# Value of biaxial strain in the (110) plane giving a required volume per atom for Mg2GeO4 (spinel)

Sought: the biaxial strain in the (110) plane at which Mg2GeO4 (spinel) has a volume per atom of 10.193 Å³, within 0.020 Å³. Calculated with PET-MAD-S 1.6+D3(BJ) in UPET. No settings other than -1, 0, +1 and +2 % are available for runs.

Starting at 0 % gives 9.911 Å³.

The current value is too low. It is known that stretching a crystal usually gives it more volume. The next setting is therefore +2 %, giving 10.202 Å³. This is within the tolerance. The search is complete after two runs.